Screening crystals of space group R-3 for a target band gap

Target band gap 0.43 eV, tolerance 0.10 eV, among 13 crystals of space group R-3. Calculations one candidate at a time, r2SCAN in VASP. Earlier calculations give the following mean nearest-neighbour distance for the candidates.

```
candidate   mean nearest-neighbour distance (Å)
TiRuO3                                    1.992
Li2MoGeO6                                 1.904
Y3AlO6                                    2.087
Li2MoGeSe6                                2.532
BaSbO3                                    2.202
CuAu5Sn6                                  2.752
MgNi4S6                                   2.317
Li2MoGeS6                                 2.393
CaHgC2O6                                  1.507
Nb3RuO8                                   2.052
La3Ni2                                    2.828
Li3SbS3                                   2.465
La2TiPbO6                                 2.108
```

Earlier results for crystals of space group R-3 show that a larger mean nearest-neighbour distance mostly goes with a smaller band gap. This guides the choice of the next candidate. The first candidate, Nb3RuO8, gives 0.00 eV. Since the value is below the target, TiRuO3 follows, with its smaller mean nearest-neighbour distance of 1.992 Å. It gives 0.44 eV. This crystal meets the target within tolerance, found after two runs. End of search.